**Volume per atom screening of crystals of space group C2/m that contain sulfur**

We calculate the volume per atom of 10 crystals of space group C2/m that contain sulfur one by one with PW91 in SIESTA until one lands within 0.400 Å³ of 29.092 Å³. We have the mean atomic mass for all candidates in advance, as listed here.

| candidate | mean atomic mass (u) |
|---|---|
| Cd2SeS | 84 |
| Cd8Se5S3 | 87 |
| Ba2SO5 | 48 |
| Pb8Se5S3 | 134 |
| Ge8Se5S3 | 67 |
| Cd6Se5S | 92 |
| Ge6Se5S | 72 |
| Sn6Se5S | 95 |
| ZnNiS2 | 47 |
| Zn6Se5S | 68 |

Within crystals of space group C2/m that contain sulfur, a higher mean atomic mass mostly means a larger volume per atom, as earlier results show. This trend steers the selection.

We start with Cd8Se5S3, which gives 22.562 Å³. To raise the value, we pick a crystal with a higher mean atomic mass, Sn6Se5S at 95 u. It gives 27.909 Å³. Too low. The next choice is Pb8Se5S3, with a higher mean atomic mass of 134 u, and it returns 29.323 Å³. The result lies within the tolerance, so this is the crystal we look for, found after three runs.